Using PBEsol in VASP 6.6.1, we search for the pressure at which RuMo3 (P2_1/m) has a lattice parameter b of 2.70 Å, to within 0.01 Å. Calculations are available only at 0, 3, 6 and 12 GPa.

The calculation at 0 GPa, the starting point, gives 2.74 Å. It is known that pressure usually shortens the lattice parameters. As the result was too high, the search moved to 6 GPa and obtained 2.72 Å.

The linear estimate from the last two runs places the target near 12.0 GPa. We run at 12 GPa, the closest available setting, and obtain 2.70 Å. With this, the search for 2.70 Å is complete after three runs.

The following table summarizes all runs in the order in which they were carried out.

| pressure (GPa) | b (Å) |
|---|---|
| 0 | 2.74 |
| 6 | 2.72 |
| 12 | 2.70 |